**Which of the crystals that contain magnesium has the wanted shear modulus**

Target: a shear modulus of 8.21 GPa, within 1.00 GPa. Candidates: 12 crystals that contain magnesium. Each is calculated in turn with SevenNet-l3i5 in SevenNet 0.13.0. Known formation energy, taken from earlier calculations, per candidate:

| candidate | structure | formation energy (eV/atom) |
|---|---|---|
| LiMg2Au | P-3m1 | -0.3823 |
| Mg4AgAu3 | Im-3m | -0.5211 |
| Mg3Zn2O5 | C2/m | -2.1458 |
| Mg3CdNi2Te6 | Pm | -0.4684 |
| Mg5ZnSe6 | R3 | -1.1534 |
| Ca2MgPdPt | Imm2 | -0.7810 |
| Mg5Zn3Cd2Te10 | Pm | -0.6705 |
| Mg2ZnSnO4 | Cmmm | -1.7022 |
| RbKMg2F6 | P4/mmm | -3.3102 |
| LiMg2In2Ni3 | P-4m2 | -0.2391 |
| MgCd2Hg3Se6 | P3m1 | -0.5133 |
| MgScCu2 | Heusler | -0.2344 |

For crystals that contain magnesium, earlier results indicate that the shear modulus is mostly lower where the formation energy is higher. The search uses this to decide which candidate to try.

Starting with RbKMg2F6 gives a shear modulus of 41.42 GPa. Too high, so the search moves to a higher formation energy. Mg2ZnSnO4 has -1.7022 eV/atom and gives 33.70 GPa. Too high. Next is a crystal with a higher formation energy, Mg4AgAu3 at -0.5211 eV/atom. Result: 10.15 GPa. A straight line through the last two results puts the target at a formation energy of about -0.4238 eV/atom. Of the candidates left, LiMg2Au comes nearest, with -0.3823 eV/atom. It gives 8.78 GPa. That matches 8.21 GPa. Search done after four runs.